## Finding the pressure at which Ti4CoIr7 (C2/m) reaches a target volume per atom

Target: a volume per atom of 15.09 Å³ (tolerance 0.03 Å³) for Ti4CoIr7 (C2/m), to be reached by adjusting the pressure. Method PBEsol, code unnamed. Calculations are limited to 0, 2.5, 5 and 10 GPa.

A first calculation at 10 GPa yields 14.55 Å³. Pressure lowers the volume per atom. With the value too low, 5 GPa is the next setting, and it yields 14.80 Å³. From the last two runs, a linear estimate gives roughly -0.8 GPa. The closest setting that can be used is 0 GPa. It yields 15.07 Å³. That meets the target of 15.09 Å³. Search complete.

The following table gives all runs in the order in which they were carried out.

| pressure (GPa) | volume per atom (Å³) |
|---|---|
| 10 | 14.55 |
| 5 | 14.80 |
| 0 | 15.07 |